Lattice parameter a of W (bcc) as a function of pressure

This search seeks the pressure at which the lattice parameter a of W (bcc) equals 3.178 Å within 0.002 Å, computed with PBE+rVV10L in VASP. Calculations are available only at 0, 4, 8, 12 and 16 GPa.

Starting at 12 GPa gives 3.141 Å. Because pressure usually shortens the lattice parameters, a value that is too low points to 4 GPa. It gives 3.166 Å. From a straight line through the last two points, the target lies near 0.2 GPa. The run at 0 GPa, closest to it, yields 3.179 Å. This satisfies the tolerance, and the search is complete after three runs.

Runs are summarized below in the sequence in which they were carried out.

| pressure (GPa) | a (Å) |
|---|---|
| 12 | 3.141 |
| 4 | 3.166 |
| 0 | 3.179 |